**Picking one of the crystals that contain iron by its density of states near the Fermi level**

Goal: find which of 13 crystals that contain iron has a density of states near the Fermi level of 0.620 states/eV per atom, within 0.030 states/eV per atom. We calculate the density of states near the Fermi level one candidate at a time with PBE in VASP. We take structures that were relaxed beforehand with PBEsol, not with the method of these calculations. We already have the mean atomic mass of each candidate, listed here:

```
candidate  structure  mean atomic mass (u)
FeCoNi6       P4/mmm                    58
FeNi3           R-3m                    58
MnFe3B4           Pm                    33
FeCoNiPt        Pmmm                    92
La2TiFeO6      Fm-3m                    48
MnFeNi          P3m1                    56
Fe5Ni           Cmmm                    56
V2MnFe        P4/mmm                    53
KSrFe4As4       C2/m                    65
Fe7Co           Cmmm                    56
FeCo6Pt       P4/mmm                    76
MgFe2O3       I4/mmm                    31
FeRuCS        Pmn2_1                    50
```

Within crystals that contain iron, earlier results show that a higher mean atomic mass mostly means a higher density of states near the Fermi level. The search relies on this rule for these crystals only. We begin the search at FeCo6Pt, which yields 1.150 states/eV per atom. Since the value is too high, we try La2TiFeO6, which has a lower mean atomic mass (48 u). Result: 0.622 states/eV per atom. This crystal is the one the search looks for, so it stops here.